Finding a wanted formation energy among crystals that contain niobium

Which of 11 crystals that contain niobium has a formation energy of −1.085 eV/atom, to within 0.060 eV/atom? We calculate the formation energy one candidate at a time with PET-MAD-S 1.6 in UPET.

The volume per atom of each candidate is known from previous calculations and is given in the table.

```
candidate   structure  volume per atom (Å³)
NbW6             Fmmm                16.224
TiNbSi4          Amm2                14.389
TaNbSb2          Imm2                21.392
ZrNbSi2N4        Cmmm                10.739
Nb4CN3           Cmmm                10.994
TaNb2AlW4      P4/mmm                16.536
Hf2TaNbSi4       Pmmm                16.590
TaNbP2           P3m1                19.589
HfNb5N6         P-6m2                10.828
Nb2VC3           Immm                10.581
Ti2Nb3N5         C2/m                10.251
```

Earlier results for crystals that contain niobium show that those with a larger volume per atom mostly have a higher formation energy. This guides the choice of candidates.

Our first choice is HfNb5N6, with a result of −1.437 eV/atom. Since the value is too low, we move to TiNbSi4, which has a larger volume per atom (14.389 Å³). The result is −0.508 eV/atom. From the last two results, a linear estimate suggests a volume per atom of about 12.177 Å³. We take Nb4CN3, the nearest remaining crystal at 10.994 Å³, and get −1.084 eV/atom. This crystal meets the target of −1.085 eV/atom, so the search stops after three runs.